Finding the strain along [11-20] under uniaxial stress at which Zr2HfN3 (P-3m1) reaches the wanted volume per atom

I wanted to find the strain along [11-20] under uniaxial stress at which Zr2HfN3 (P-3m1) has a volume per atom of 12.054 Å³ (tolerance 0.005 Å³), so I ran VASP 6.6.1 with PBE at several settings. Any run I do has to be at one of -0.5, 0, +0.5 and +1 %, as no other settings are possible.

The first calculation was at 0 %. It came out at 11.984 Å³. The last result was too low, and since stretching a crystal usually gives it more volume, +0.5 % was the sensible next setting. That run gave 12.018 Å³. A straight line through the last two runs reaches the target at about +1.03 %. The nearest setting I could use was +1 %, and it gave 12.053 Å³. This meets the target of 12.054 Å³ within the tolerance, and I ended the search after three runs.